# Finding the share of Cd replaced by Mg that gives ZnCd4Se2S3 (Imm2) a chosen density

The question here is at which share of Cd replaced by Mg the density of ZnCd4Se2S3 (Imm2) reaches 3.9 g/cm³, within 0.1 g/cm³. I answered it with PET-OMat-S calculations in UPET. Results can be computed for 0, 37.5, 50, 87.5 and 100 %, but not for any other setting.

The first calculation is at 87.5 %. The result is 3.2 g/cm³. The result is below the target. With only one run, the direction is not yet known. A second run at 100 % gives 2.9 g/cm³. Following a straight line through the last two points, the target lies near 58 %. The next run is therefore at 50 %. It gives 3.9 g/cm³. The result matches 3.9 g/cm³ within the tolerance. So the search stops after three runs.